Which biaxial strain in the (0001) plane puts the mean nearest-neighbour distance of Ru6WMo (P-6m2) at 2.6674 Å, within 0.0005 Å? Calculations with PBEsol in the unnamed code settle it. Runs are only available at 0, +1, +2 and +3 %.

Starting at 0 %: 2.6689 Å.

The value from the first run, at the edge of the available settings, is too high. That leaves one direction only, and +1 % gives 2.6673 Å.

Close enough to 2.6674 Å, so that ends the search after two runs.